Finding the pressure that gives LiPbN (P4_2/mmc) a chosen density

Calculations with PBE in the unnamed plane-wave code are used to find the pressure at which the density of LiPbN (P4_2/mmc) comes to 7.36 g/cm³, within 0.04 g/cm³. The available runs cover 0, 1.5, 3, 4.5 and 6 GPa and nothing in between.

At 0 GPa, the first calculation yields 7.29 g/cm³. It is known that pressure raises the density. With the current value too low, the search moves to 1.5 GPa and obtains 7.47 g/cm³. Between 0 GPa and 1.5 GPa, neighbours among the available settings, the results bracket the target of 7.36 g/cm³ without either landing inside the tolerance. 0 GPa comes closest, at 7.29 g/cm³. Linear interpolation places the target at about 0.6 GPa.